Question: at which pressure does the volume per atom of Ta2C (CdI2 type) reach 13.54 Å³, within 0.02 Å³? Calculations with MACE-MPA-0 in MACE answer it. Only the following settings are available: 0, 3, 6 and 9 GPa.

At 0 GPa, the first run gives 13.82 Å³.

Because pressure lowers the volume per atom and the current value is too high, the next setting to try is 6 GPa. This yields 13.55 Å³. The tolerance is met. The search stops here.